Using LDA in GPAW 26.7.0, we calculate the electron affinity of candidates from a set of 14 films that contain carbon, one at a time, until one lies within 0.10 eV of 3.03 eV. For each candidate, the band gap is known from previous calculations:

| candidate | crystal structure | film | band gap (eV) |
|---|---|---|---|
| Si2Ge3C(100) | Imm2 | 3.6 Å | 0.815 |
| Si3Ge2C(11-20) | P3m1 | 3.6 Å | 0.555 |
| Si4Ge3C(010) | Cm | 3.7 Å | 0.719 |
| SiC(110) | zinc blende | 6.1 Å, H-capped | 2.367 |
| Al2CO(11-20) | P-6m2 | 6.9 Å | 2.339 |
| NaCNO(11-20) | R3m | 3.5 Å | 4.948 |
| Si2GeC(100) | Pmn2_1 | 6.7 Å | 0.326 |
| HfSiC2(11-20) | P3m1 | 5.0 Å | 0.450 |
| Si2Ge2SnC(100) | Imm2 | 3.8 Å | 0.823 |
| BaCO3(001) | Pnma | 13.3 Å | 3.681 |
| Ge3C(11-20) | P3m1 | 7.2 Å | 0.498 |
| Si2Ge5C(11-20) | P3m1 | 3.8 Å | 0.445 |
| CO2(100) | P4_12_12 | 4.0 Å | 4.454 |
| Y3C2Br(11-20) | P-3m1 | 7.2 Å | 0.424 |

Within films that contain carbon, earlier results link the two properties. Crystals with a larger band gap mostly have a smaller electron affinity, and we pick the next candidate with this in mind. Our first candidate, Ge3C(11-20), gives an electron affinity of 4.38 eV. We are above the target. The next crystal, Al2CO(11-20), has a larger band gap (2.339 eV) and gives 3.13 eV. This is the crystal we were looking for, so the search stops here.